The aim is to find, among 13 crystals with the Heusler structure, one with a volume per atom of 11.110 Å³ to within 0.300 Å³. Each candidate is calculated in turn with LDA in CP2K 2026.2. For every candidate, the mean atomic mass is known beforehand and given below.

| candidate | mean atomic mass (u) |
|---|---|
| YCu2Pb | 106 |
| MnNi2P | 51 |
| ScInCu2 | 72 |
| MgCdAg2 | 88 |
| Sc2ZnCd | 67 |
| MnNi2Sn | 73 |
| YCdAg2 | 104 |
| TiNi2Sn | 71 |
| MnNi2Ge | 61 |
| TiCo2Sn | 71 |
| MnNi2Sb | 74 |
| ScNi2Sb | 71 |
| MnNi2Si | 50 |

The choice is guided by earlier results for crystals with the Heusler structure: where the mean atomic mass is higher, the volume per atom is mostly larger as well.

We begin with MnNi2P, which gives 10.668 Å³.

Since the value is below the target, we turn to MnNi2Ge, with a higher mean atomic mass of 61 u. It returns 11.258 Å³.

This is within the tolerance, so this crystal is the one sought.